For MgSiN2 (P3m1), the question is which thickness of a film with (11-20) faces brings the electron affinity to 3.62 eV, within 0.03 eV. This is answered by calculations with PBEsol in VASP. Runs are limited to 4.6, 6.2, 7.7 and 9.3 Å, and no intermediate settings are available.

The first run, at 9.3 Å, gives 3.00 eV. At the extreme setting used first, the value was too low. Settings on one side are therefore the only ones left, and 6.2 Å was tried next. It gave 3.12 eV.

Moving further in the same direction, to 4.6 Å, is the next step, since the last one was right but insufficient. It gives 3.63 eV. The result is within the tolerance of the target value, so no further runs are needed.